**Searching crystals of space group P3m1 for a target effective electron mass**

The question is which of 11 crystals of space group P3m1 reaches an effective electron mass of 0.14 mₑ, within 0.01 mₑ. I compute the candidates one by one with GLLB-SC in GPAW. All structures come from an earlier relaxation with PBEsol. The table gives the minimum direct gap of each candidate, taken from earlier calculations.

```
candidate	minimum direct gap (eV)
Al2AsP	3.333
HgPbSeS	1.358
Ga2AsP	1.594
In2AsP	0.672
AlGa5N6	3.573
Ca2PCl	4.048
MgCdTe2	2.409
Zn2BeS3	4.601
SrAlGeH	2.080
GaBP2	1.434
MgCdHgSe3	1.014
```

For crystals of space group P3m1, a larger minimum direct gap has mostly gone with a larger effective electron mass in earlier results, and this guided my choice.

My first calculation is for Zn2BeS3 and gives 0.25 mₑ.

That is too high, so I take a crystal with a smaller minimum direct gap next: AlGa5N6, with 3.573 eV. It gives 0.22 mₑ.

From a straight line through the last two points, the target should lie at a minimum direct gap of about 0.832 eV. Among the remaining crystals, In2AsP at 0.672 eV is closest. It gives 0.04 mₑ.

A straight line through the last two results puts the target at a minimum direct gap of about 2.284 eV. Of the remaining candidates, MgCdTe2 comes nearest (2.409 eV), and it gives 0.14 mₑ.

This crystal meets the target of 0.14 mₑ, which ends the search.